Among 12 crystals that contain tungsten, which one has a maximum zone-centre phonon frequency without LO shift of 436 cm⁻¹, to within 6 cm⁻¹? Each candidate is calculated in turn with PBE+D3(BJ), using GPAW 26.7.0.

The following table gives the known mean atomic mass for each candidate.

```
candidate	structure	mean atomic mass (u)
WMoO4	P-6m2	57
WSnS4	P-6m2	72
WTeS	P-3m1	114
WSe2	P6_3/mmc	114
ZrWS4	P-6m2	67
WSeS	P-6m2	98
WSi2	I4/mmm	80
NbWS4	P-6m2	67
W2TeS3	Pmc2_1	99
WS2	R3m	83
WGe2	I4/mmm	110
Au2WS4	P-42m	101
```

Previous work on crystals that contain tungsten shows that a higher mean atomic mass mostly comes with a lower maximum zone-centre phonon frequency without LO shift, which gives us a sensible order in which to try the candidates.

For WSi2, the first candidate, the calculated maximum zone-centre phonon frequency without LO shift is 455 cm⁻¹. Too high. A higher mean atomic mass should help, so WS2 is next, with a mean atomic mass of 83 u. It gives 433 cm⁻¹. This crystal meets the requirement, so no further candidates need to be checked.